Among 9 crystals of space group P31m that contain carbon, one with a density of 4.210 g/cm³, within 0.060 g/cm³, was sought. The density was calculated for one candidate at a time with tblite at the GFN1-xTB level.

The mean atomic mass, already known for each candidate, is listed in the following table.

```
candidate    mean atomic mass (u)
Si5SnC6                      27.6
ZrSi5C6                      25.3
Si5GeC6                      23.8
TaNb2Si9C12                  31.8
GeSiC2                       31.2
Hf2TaSi9C12                  39.0
Si5PbC6                      35.0
ZrTa2Si9C12                  35.4
Ta2NbSi9C12                  35.5
```

In earlier results for crystals of space group P31m that contain carbon, candidates with a higher mean atomic mass mostly showed a higher density as well. The search is directed accordingly.

The first candidate was Si5GeC6, for which a density of 3.441 g/cm³ was obtained. Since the last result was too low, a candidate with a higher mean atomic mass was taken. For GeSiC2 (31.2 u), 4.239 g/cm³ was obtained. This crystal is therefore the one that was sought, and the search is ended.